# Search over pressure for a target volume per atom of Ge2SnPbTe5 (P3m1)

The question addressed was at what pressure the volume per atom of Ge2SnPbTe5 (P3m1) would be 29.85 Å³, with a tolerance of 0.07 Å³. It was answered by a series of rev-vdW-DF2 calculations in VASP. No settings other than 0, 0.5, 1 and 2 GPa could be used for the runs.

The first run, at 0 GPa, gave 30.26 Å³. The current value was too high, and because pressure lowers the volume per atom, the search turned to the side this implied. At 0.5 GPa the result was 29.86 Å³. This value satisfied the tolerance set for the target, and the search finished after two runs in total.